## Share of Sb replaced by P required for a given bulk modulus of Al5In2Sb6As (Cm)

This search looks for the share of Sb replaced by P that gives Al5In2Sb6As (Cm) a bulk modulus of 60.4 GPa, allowing 1.0 GPa. All runs are done in UPET 0.3.1 with PET-MAD-S 1.6. The settings at which a run can be performed are 0, 33.3, 50, 83.3 and 100 %, and no intermediate values are available.

The first run, at 83.3 %, gives 67.9 GPa.

The result exceeds the target, and one run gives no direction. The second run, at 33.3 %, yields 56.9 GPa.

The last two runs define a straight line that meets the target at about 49 %. At 50 %, the nearest setting available, the result is 60.3 GPa.

This is within the tolerance of the target, and the search stops after three runs.